### Screening crystals with the Heusler structure that contain iron for a desired formation energy

This section searches 12 crystals with the Heusler structure that contain iron for one whose formation energy equals -0.4046 eV/atom, allowing a deviation of 0.0200 eV/atom. Each candidate is calculated separately in Quantum ESPRESSO 7.5 with PBE.

For each candidate, the volume per atom has been determined in previous calculations, as summarised in the table below.

| candidate | volume per atom (Å³) |
|---|---|
| AlFe2W | 12.521 |
| FeCo2Si | 11.136 |
| Mn2FeIr | 12.648 |
| Zn2FeSi | 13.960 |
| Mn2FeSi | 11.010 |
| VAlFe2 | 11.586 |
| FeCo2Ge | 11.823 |
| FePt2Ir | 14.905 |
| FeCo2Pt | 12.694 |
| FeNi2Si | 11.329 |
| TiFeCo2 | 12.376 |
| FeCoNi2 | 11.307 |

Earlier results for crystals with the Heusler structure that contain iron show that those with a larger volume per atom mostly also have a higher formation energy. This tendency guides the choice of candidates here.

The calculation for AlFe2W, taken first, gives -0.1907 eV/atom. The result is above the target, which points to a crystal with a smaller volume per atom. For VAlFe2, with a volume per atom of 11.586 Å³, the value obtained is -0.4175 eV/atom. The deviation from the target lies within the tolerance. This crystal is accordingly the one sought, found after two runs.